Tuning the transverse strain of NiSb (NiAs type) by varying the strain along [0001] under uniaxial stress

At which strain along [0001] under uniaxial stress does the transverse strain of NiSb (NiAs type) come to -0.56 %, within 0.05 %? This is found out here by a series of calculations with LAK, carried out in VASP 6.6.1. Calculations can be run only at the following settings: -2, -1, +1 and +2 %.

A value of 0.21 % is found in the first run, which is made at -1 %. A value that is too high has been obtained. As a crystal that is stretched in one direction usually shrinks across it, the next run is made at +1 %. This run yields -0.31 %. From the last two runs, a straight line gives about +2.0 % for the target. The closest available setting, +2 %, is chosen, and -0.54 % is found. The required accuracy has been reached, and the search is finished with three runs.